This section determines the share of S replaced by Se for which the mean nearest-neighbour distance of ZnS (zinc blende) is 2.355 Å within 0.006 Å. All runs use PBEsol in GPAW. Runs are available at 0, 25, 50 and 100 % and at no intermediate or further settings.

The first run, at 25 %, gives 2.339 Å. This is too low. Since one run does not show which direction to go, a second run is made at 50 %. It gives 2.358 Å. This is within the tolerance, so the search ends after two runs.